## Screening crystals that contain tellurium by minimum direct gap

We look for a crystal among 11 crystals that contain tellurium whose minimum direct gap is 4.52 eV, within 0.10 eV. The minimum direct gap is calculated with G0W0@PBEsol, using VASP, for one candidate after the other. The structures used here come from an earlier relaxation with PBEsol, not with the method of the present calculations. The following table shows the known mean atomic mass of each candidate.

```
candidate      structure  mean atomic mass (u)
SrTe           rock salt                 107.6
HgTe              P3_121                 164.1
KYTe2               R-3m                  95.8
Cd2TeSe            P-4m2                 107.8
Na3CaYTe4          P-43m                  78.7
Li2Te       antifluorite                  47.2
BaSrMgTeO6         F-43m                  47.3
BaTe           rock salt                 132.5
BaSnTe2             R-3m                 127.8
Tl3SbTe3             R3m                 159.7
Sn4TeSeS2             Pm                  93.2
```

The choice of candidate is guided by earlier results for crystals that contain tellurium, in which a higher mean atomic mass mostly came with a smaller minimum direct gap.

The search starts with BaSnTe2, which gives 1.77 eV. The value lies below the target. We therefore choose a crystal with a lower mean atomic mass, namely BaSrMgTeO6 (47.3 u), which gives 4.51 eV. That is close enough to 4.52 eV, and the search among the crystals is complete.